### Finding the biaxial strain in the (100) plane at which CdBiS2Cl (Pnma) reaches the wanted mean nearest-neighbour distance

This report tracks a search for the biaxial strain in the (100) plane that brings the mean nearest-neighbour distance of CdBiS2Cl (Pnma) to 2.6080 Å within 0.0007 Å, using PBEsol in VASP. The available settings are limited to -3, -2, -1 and 0 %.

The first run, at -3 %, gives 2.6123 Å. Since the first run, at an extreme setting, came out too high, settings on only one side are left. Next: -1 %, giving 2.6068 Å.

The results at -3 % and -1 % bracket the target. A run at -2 %, between the two, gives 2.6101 Å. The search ends without a match. Between the neighbouring settings -2 % and -1 % the result crosses 2.6080 Å, but neither falls within tolerance. -1 % comes closest, with 2.6068 Å, and a straight line between the two gives about -1.4 %.